**Selecting among crystals of space group Pm a crystal with a prescribed band gap**

Among 10 crystals of space group Pm, one is sought whose band gap equals 2.73 eV within 0.08 eV. The candidates are calculated one after the other with LDA in GPAW. All calculations use crystal structures that had previously been relaxed with r2SCAN.

For each candidate, the already known mean atomic mass is listed below.

```
candidate	mean atomic mass (u)
Al3Ga2InAs6	65.40
Pd3PtSi2Ge2	89.47
Al4Ga2As3P3	47.09
GeSnBiSb3Te8	127.60
Al3Ga2InP6	43.42
Zn4TeSeS2	66.53
CoNi5PdIrSi8	54.73
Al3Ga2InN6	34.94
Sc3InO6	34.57
Co3PtSi2Ge2	71.66
```

The choice is guided by earlier results for crystals of space group Pm: where the mean atomic mass is higher, the band gap mostly takes a smaller value. The first crystal calculated is CoNi5PdIrSi8, with a result of 0.00 eV. The value is too low. Taking Al3Ga2InN6 next, whose mean atomic mass is 34.94 u and thus lower, gives 1.93 eV. The result lies below the target. The next choice is therefore Sc3InO6, whose mean atomic mass of 34.57 u is lower. Its result is 2.71 eV. This crystal therefore satisfies the condition, and the search ends after three runs.